Target for this search: a surface energy of 0.509 J/m², within 0.020 J/m², among 10 films that contain indium. Candidates are calculated in turn with PET-OMat-S+D3(BJ) in UPET.

Each candidate's mean nearest-neighbour distance, taken from earlier calculations, appears in the following table.

```json
[
  {"candidate": "GaInSb2(11-20)", "crystal structure": "R3m", "film": "4.5 Å", "mean nearest-neighbour distance (Å)": 2.688},
  {"candidate": "In2O3(10-11)", "crystal structure": "R-3c", "film": "6.9 Å", "mean nearest-neighbour distance (Å)": 2.122},
  {"candidate": "In2SbAs(11-20)", "crystal structure": "P3m1", "film": "8.9 Å", "mean nearest-neighbour distance (Å)": 2.693},
  {"candidate": "In4AsP2N(11-20)", "crystal structure": "R3m", "film": "10.2 Å", "mean nearest-neighbour distance (Å)": 2.408},
  {"candidate": "In4SbAs3(11-20)", "crystal structure": "P3m1", "film": "11.1 Å", "mean nearest-neighbour distance (Å)": 2.668},
  {"candidate": "Al2InN3(11-20)", "crystal structure": "P3m1", "film": "4.9 Å", "mean nearest-neighbour distance (Å)": 1.875},
  {"candidate": "AlIn2AsP2(100)", "crystal structure": "Imm2", "film": "6.2 Å", "mean nearest-neighbour distance (Å)": 2.439},
  {"candidate": "Al2InP3(100)", "crystal structure": "I-4m2", "film": "7.9 Å", "mean nearest-neighbour distance (Å)": 2.376},
  {"candidate": "GaIn2P3(100)", "crystal structure": "I-4m2", "film": "6.1 Å", "mean nearest-neighbour distance (Å)": 2.462},
  {"candidate": "GaIn4AsP4(010)", "crystal structure": "Cm", "film": "8.2 Å", "mean nearest-neighbour distance (Å)": 2.480}
]
```

Guiding the choice is a rule from earlier results for films that contain indium: as mean nearest-neighbour distance rises, surface energy mostly falls.

1. The first candidate is In2O3(10-11), with a surface energy of 1.112 J/m².
2. Since the result is above the target, GaIn2P3(100) is chosen next for its larger mean nearest-neighbour distance of 2.462 Å. Its result is 0.889 J/m².
3. Since the result is too high, GaInSb2(11-20) is chosen next for its larger mean nearest-neighbour distance of 2.688 Å, and it gives 0.502 J/m².

This crystal is the one that was looked for, and the search ends here.